To find the pressure at which the lattice parameter b of ZnInCuSb2 (Pmmm) comes to 3.842 Å, give or take 0.010 Å, I did a series of PBE runs in the unnamed plane-wave code. I have 0, 1.5, 3 and 6 GPa to choose from when setting up runs, and nothing in between.

First run: 1.5 GPa, result 3.910 Å. The result so far is too high. Since pressure usually shortens the lattice parameters, I moved to 6 GPa, which gives 3.811 Å. Between 1.5 GPa and 6 GPa lies the target, so 3 GPa is next: 3.875 Å. The search ends without a match. The target of 3.842 Å lies between the results for 3 GPa and 6 GPa, which are neighbouring settings, but neither is within the tolerance. The closest is 6 GPa, with 3.811 Å. A straight line between the two results reaches the target at about 4.5 GPa.

The table below lists every run from this page in the order they were done.

```
pressure (GPa),b (Å)
1.5,3.910
6,3.811
3,3.875
```